### Searching among films that contain selenium for a given ionisation energy

Which of 10 films that contain selenium has an ionisation energy of 5.63 eV, to within 0.06 eV? To answer this, the ionisation energy is calculated for one candidate at a time, with LDA in SIESTA. The geometries were not relaxed with the method used here but beforehand with PBEsol.

Earlier calculations give the band gap for every candidate, as set out in the following table.

```
candidate           crystal structure    film  band gap (eV)
Zn4HgTe2Se3(11-20)                R3m   6.2 Å           1.72
Pb2SeS(110)                    P4/mmm  12.0 Å           0.95
MgCdSe2(11-20)                   P3m1   6.4 Å           2.25
Ga2SeS(100)                    Pmn2_1   5.6 Å           0.30
YInTeSe(11-20)                    R3m   6.3 Å           1.12
TlCuSe2(110)                    I-42d   6.2 Å           0.32
Mg4TeSe3(010)                      Cm   6.5 Å           2.67
Ga2Se3(010)                        Cc   5.8 Å           1.35
Ag2Se(100)                 P2_12_12_1   9.0 Å           0.96
GeSnTeSe(11-20)                   R3m   6.3 Å           0.44
```

Within films that contain selenium, earlier calculations suggest that a larger band gap usually comes with a higher ionisation energy. That tendency guides which candidate is tried next.

1. First, Ga2SeS(100) is calculated, giving 5.53 eV.
2. Since the value falls short of the target, the next candidate should have a larger band gap. This is GeSnTeSe(11-20), at 0.44 eV, which yields 4.74 eV.
3. The result for GeSnTeSe(11-20) runs against the expected tendency and moves away from the target. Other things besides band gap must play a part, so the search continues. As the result lies below the target, the next choice is Zn4HgTe2Se3(11-20), with a larger band gap of 1.72 eV. It gives 5.61 eV.

That matches the target, 5.63 eV, and the search ends here.